The task is to find, among 13 crystals of space group R-3c that contain aluminium, one with a density of 4.003 g/cm³, give or take 0.100 g/cm³. Each candidate is calculated in turn with PET-OMAD-S in UPET.

We already know the mean atomic mass of all candidates. Here it is:

```
candidate,mean atomic mass (u)
Al,27.0
NbAl5,38.0
Al5W,53.1
Al2Se3,58.2
YAlO3,32.8
AlF3,21.0
TiAl5,30.5
AlH3,7.5
Al2S3,30.0
LaAlO3,42.8
AlBO3,17.2
AlCl3,33.3
Al5Mo,38.5
```

The choice of candidates draws on a trend seen in crystals of space group R-3c that contain aluminium. There, a higher mean atomic mass mostly goes with a higher density. We start with Al2Se3. The calculation gives 4.743 g/cm³. That is too high, so the next candidate should have a lower mean atomic mass. The choice is Al5W, whose mean atomic mass is 53.1 u. It gives 5.817 g/cm³. The guide misleads here. The result for Al5W moved away from the target, showing that the mean atomic mass is not everything. We keep going. Since the result is too high, we go to a lower mean atomic mass: AlCl3, at 33.3 u, gives 2.765 g/cm³. The last two results define a straight line. It reaches the target at a mean atomic mass of roughly 41.3 u. LaAlO3, at 42.8 u, is the nearest candidate left, and it gives 6.472 g/cm³. A linear estimate from the last two results points to a mean atomic mass near 36.5 u. The closest remaining candidate is NbAl5, with 38.0 u. Its result is 3.956 g/cm³. The result falls within the tolerance. This is the crystal the search set out to find.